Matching a wanted elastic constant C12 within crystals of space group Fm-3m

The goal is a crystal with an elastic constant C12 of 20.25 GPa. A deviation of up to 4.00 GPa is accepted. There are 14 crystals of space group Fm-3m to choose from. We calculate them one by one with PBEsol in VASP. The table below gives the volume per atom of every candidate. These values come from earlier calculations.

| candidate | volume per atom (Å³) |
|---|---|
| Sr2GaSbO6 | 12.2 |
| Cd6Mo | 20.9 |
| SrCaSn2O6 | 13.2 |
| Cs2LiGaCl6 | 25.2 |
| Cs2PtCl6 | 29.4 |
| K2NaScF6 | 15.1 |
| TiPd7 | 14.5 |
| Hg3Bi | 25.0 |
| Cs2PtI6 | 39.9 |
| SrHf2CdO6 | 13.5 |
| Cs2PtF6 | 20.0 |
| Rb2KAsF6 | 18.7 |
| K2NbBiO6 | 13.5 |
| Cs2PtBr6 | 33.3 |

In earlier results for crystals of space group Fm-3m, the volume per atom and the elastic constant C12 mostly move in opposite directions. A larger volume per atom thus points to a lower elastic constant C12. This guides the choice.

The first candidate is Cs2PtCl6. Its elastic constant C12 comes out at 8.07 GPa.

This lies below the target. We therefore try Cs2LiGaCl6, whose volume per atom is smaller, at 25.2 Å³. Its result is 19.58 GPa.

This crystal meets the target of 20.25 GPa. No more candidates need testing.